Calculations with HSE06 in VASP 6.6.1 determine the share of Al replaced by Ga at which the band gap of AlAgS2 (P3m1) comes to 2.844 eV, within 0.050 eV. The accessible settings are limited to 0, 33.3, 66.7 and 100 %.

A first run at 66.7 % yields 2.077 eV. Since the result is too low and the direction is not yet known, a second run at 0 % follows, giving 2.871 eV. The target 2.844 eV is met within the tolerance, which ends the search after two runs.